**Selecting from films that contain oxygen by ionisation energy**

Which of 11 films that contain oxygen has an ionisation energy of 5.59 eV, within 0.08 eV? The ionisation energy is calculated with r2SCAN in the unnamed plane-wave code, one candidate at a time. Prior to these calculations, PBE was used to relax the structures.

The band gap of each candidate is known from earlier calculations, as listed below.

```
candidate,crystal structure,film,band gap (eV)
HfO2(001),P2_1/c,7.9 Å,4.7
Ba2ZnMoO6(110),Fm-3m,11.6 Å,2.2
NaNbO3(10-11),R-3,17.9 Å,4.3
TiTaO4(110),I4_1md,9.5 Å,0.3
RbLuSO(11-20),R3m,3.7 Å,3.3
CoAgO2(11-20),P6_3/mmc,7.2 Å,0.2
ZnO(10-10),–,"14 Å, Zn at the surface",1.2
Zn4CdO5(10-10),–,"14 Å, Cd at the surface",0.8
SrMgO2(001),Pnma,5.7 Å,3.4
MgCd3O4(010),Cm,8.9 Å,1.3
Ni2O3(0001),R-3c,8.8 Å,0.7
```

Earlier results for films that contain oxygen show that those with a larger band gap mostly have a higher ionisation energy. This guides the choice.

A first calculation, for CoAgO2(11-20), returns 4.73 eV.

Since the result falls short of the target, Ba2ZnMoO6(110) follows, with a larger band gap of 2.2 eV, and yields 5.69 eV.

Above target, so the search moves to a smaller band gap: MgCd3O4(010) at 1.3 eV gives 5.97 eV.

The result for MgCd3O4(010) moved away from the target, against the rule of thumb, so band gap is not all that counts. The search goes on. Since the result exceeds the target, Ni2O3(0001) follows, with a smaller band gap of 0.7 eV, and yields 5.54 eV.

With a result matching 5.59 eV, this crystal is the one looked for. It took four runs.